Among 14 crystals that contain oxygen, a density of 4.2 g/cm³ (tolerance 0.2 g/cm³) is sought. Each candidate is calculated in turn with SevenNet-0 using SevenNet. Each candidate's mean atomic mass is available in advance, as listed here.

```
candidate	mean atomic mass (u)
MgZn2O3 (I4/mmm)	33.8
Sr3Hf2TiO9 (P-3m1)	54.1
LaTaPb2O6 (P4/mmm)	83.0
TaNbO5 (Pm)	50.6
CaZr2PbO6 (Amm2)	52.6
HfGeO4 (Pc)	52.5
SnPbTeO2 (I4mm)	97.1
SnPbSeO2 (I4mm)	87.4
HfGeO4 (Cmmm)	52.5
AlBiO3 (R3c)	56.8
LaScSi2O7 (C2)	32.0
SiGeO4 (P6_3mc)	27.5
Hf3NbO8 (Cmmm)	63.0
TaPO4 (Cmmm)	46.0
```

The choice follows a trend seen in earlier results for crystals that contain oxygen: where the mean atomic mass is higher, the density is mostly higher.

1. First calculated: TaNbO5, at 5.9 g/cm³.
2. Too high. The next choice is LaScSi2O7, whose mean atomic mass is lower at 32.0 u. It yields 4.1 g/cm³.

This is the crystal that was looked for, after two runs.